# Finding a specified shear modulus among crystals of space group C2/m

We look for a crystal among 13 crystals of space group C2/m whose shear modulus is 54.8 GPa, to within 2.0 GPa. Each candidate is calculated separately with PBE, using GPAW.

For each candidate, the mean nearest-neighbour distance is known from previous calculations, as listed here.

```
candidate   mean nearest-neighbour distance (Å)
Cs2BrCl                                    3.58
TlBiSeS                                    2.98
Ca4CSI2                                    2.77
Bi4PClO4                                   2.40
Pb6SeS5                                    2.99
LiAg3Br4                                   2.86
Si                                         2.35
K5Br2Cl3                                   3.21
LiPSe2                                     2.41
BaSrCd4As4                                 2.85
BaSrCa4F12                                 2.42
CsRbLu2Se4                                 3.02
Cu2PdPt                                    2.66
```

The choice is guided by earlier results for crystals of space group C2/m. In those, crystals with a larger mean nearest-neighbour distance mostly show a lower shear modulus.

We begin with BaSrCd4As4. Result: 26.4 GPa.

The result is below the target. We therefore choose a candidate with a smaller mean nearest-neighbour distance, namely Si (2.35 Å), and obtain 53.7 GPa.

This crystal is therefore the one we were looking for, and the search ends after two runs.